**Finding the biaxial strain in the (001) plane that gives ZnTe (zinc blende) a chosen volume per atom**

We want the biaxial strain in the (001) plane at which ZnTe (zinc blende) has a volume per atom of 29.426 Å³, within 0.040 Å³. To find it, runs are made with PBE in VASP. Only the settings -0.75, 0, +0.75 and +1.5 % are available for calculation.

We begin at +0.75 %, which gives 29.707 Å³. As things stand the result is too high. We know that stretching a crystal usually gives it more volume, and this points towards −0.75 %. That setting gives 29.296 Å³.

A straight line through the last two runs reaches the target at about −0.28 %. The nearest available setting is 0 %, which gives 29.505 Å³. Since −0.75 % and 0 % are adjacent settings whose results lie on opposite sides of 29.426 Å³, and neither is close enough, no setting satisfies the tolerance. The best available is 0 %, which gives 29.505 Å³. Linear interpolation suggests the target would lie at about −0.28 %.